## A worked example: biaxial strain in the (001) plane and the minimum direct gap of MgO (rock salt)

The task is to find the biaxial strain in the (001) plane at which MgO (rock salt) has a minimum direct gap of 4.29 eV. A result within 0.02 eV counts. We use PBEsol in Quantum ESPRESSO. The available settings are 0, +0.8, +1.6 and +2.4 %. No values in between can be computed here.

We begin with a run at 0 %. It returns 4.63 eV. We started at the extreme setting. The value was too high. So we can only move in one direction, and +1.6 % comes next. It gives 4.40 eV. A linear estimate gives about +2.37 %. We pick +2.4 %, the closest available setting. The run gives 4.28 eV. This is close enough to the target of 4.29 eV. We stop here.